**Finding the right biaxial strain in the (0001) plane for a chosen density in MoTeSe (P-3m1)**

The question here is which biaxial strain in the (0001) plane brings the density of MoTeSe (P-3m1) to 8.21 g/cm³, within 0.02 g/cm³. We answer it with PET-OMAD-S+D3(BJ) calculations in UPET 0.3.1. The possible settings are -3.6, -2.4, -1.2 and 0 %. Runs at other values are not an option.

The search opens at −2.4 %, with a result of 8.34 g/cm³. The value so far is too high. Since stretching a crystal usually lowers its density, the next setting to try is −1.2 %, which gives 8.20 g/cm³.

This meets the target of 8.21 g/cm³ within the tolerance, so no further runs are needed. In all, the search took two runs. An interpolation between the runs suggests that exactly 8.21 g/cm³ would come at about −1.29 %.